Finding a target minimum direct gap in crystals of space group R3m

Goal: among 10 crystals of space group R3m, find one whose minimum direct gap is 2.88 eV within 0.10 eV. Calculations use r2SCAN in VASP 6.6.1, one crystal at a time. Geometries were taken from an earlier relaxation with PBE. The mean atomic mass of each candidate is already known:

```
candidate    mean atomic mass (u)
Lu2ScInN4                    70.7
GeSn4Te4Se                  113.7
Si4GeC5                      24.5
YSc2InN4                     43.7
MgPbTeSe                    109.5
AlBAs2                       46.9
PbTiO3                       60.6
Al3Ga2As3P2                  50.7
BaTiO3                       46.6
GaAlN2                       31.2
```

In crystals of space group R3m, a smaller minimum direct gap mostly goes with a higher mean atomic mass, according to earlier results. This guides the search.

The first candidate is MgPbTeSe. Its minimum direct gap comes out as 1.41 eV.

The value is below the target. We move to a lower mean atomic mass and try PbTiO3 (60.6 u), which gives 2.84 eV.

PbTiO3 reaches 2.84 eV and meets the target. In all, two runs were needed.